The question is which biaxial strain in the (0001) plane gives HfWS4 (P-6m2) a density of 6.785 g/cm³, within 0.020 g/cm³. It is answered by calculations with rev-vdW-DF2, carried out in VASP 6.6.1. Calculations are available only at the following settings: -1.6, -0.8, 0, +0.8 and +1.6 %.

A first calculation at +1.6 % gives 6.694 g/cm³. As the result to date is too low, and because stretching a crystal usually lowers its density, the search moves to 0 %. This gives 6.870 g/cm³. A straight line through the last two runs reaches the target at about +0.77 %. The nearest available setting is +0.8 %, which gives 6.782 g/cm³. This is within the tolerance, and the search ends after three runs.